Goal: find which of 10 crystals with the wurtzite structure has a longitudinal speed of sound of 6.1 km/s, within 0.2 km/s. We calculate the longitudinal speed of sound one candidate at a time with WC in GPAW 26.7.0.

Known beforehand for all candidates, the mean atomic mass is:

```
candidate  mean atomic mass (u)
GaP                       50.35
HgTe                     164.09
MgTe                      75.95
AlAs                      50.95
AlP                       28.98
GaAs                      72.32
ZnTe                      96.49
CdTe                     120.00
BP                        20.89
BeTe                      68.31
```

Among crystals with the wurtzite structure, a higher mean atomic mass mostly goes with a lower longitudinal speed of sound, according to earlier results. The search uses this to pick candidates. We begin the search at HgTe, which yields 2.7 km/s. Below target, so a lower mean atomic mass is next: ZnTe (96.49 u) gives 3.8 km/s. We need a higher value and turn to AlAs, with a lower mean atomic mass of 50.95 u. It returns 5.8 km/s. The linear estimate from the last two results points to a mean atomic mass near 44.12 u. The closest remaining candidate is GaP, at 50.35 u. Result: 6.1 km/s. That settles it. This crystal is the one sought, found after four runs.